## Matching a required formation energy within a set of crystals that contain magnesium

Among 10 crystals that contain magnesium, a crystal with a formation energy of -0.7419 eV/atom, within 0.1000 eV/atom, was sought. Candidates were calculated one after another using WC in ABINIT.

The following values of mean nearest-neighbour distance, one per candidate, came from earlier calculations.

| candidate | mean nearest-neighbour distance (Å) |
|---|---|
| MgAl (R-3m) | 2.975 |
| MgZn2O3 (P-3m1) | 2.117 |
| LiMgPtSn (F-43m) | 2.785 |
| KMgF3 (cubic perovskite) | 2.165 |
| MgAgF3 (cubic perovskite) | 2.121 |
| Ca2MgO3 (P-3m1) | 2.277 |
| CsMgF3 (cubic perovskite) | 2.268 |
| Ba2MgO3 (P-3m1) | 2.517 |
| RbMgF3 (cubic perovskite) | 2.203 |
| MgAl (WC type) | 2.994 |

Candidates were picked using a trend seen in earlier results for crystals that contain magnesium, where those with a larger mean nearest-neighbour distance mostly showed a higher formation energy.

The first calculation, for KMgF3, gave -3.2879 eV/atom. The result was below the target, so the next candidate had a larger mean nearest-neighbour distance. This was LiMgPtSn (2.785 Å), which gave -0.7044 eV/atom. This crystal was within the tolerance of the target, and the search ended after two runs.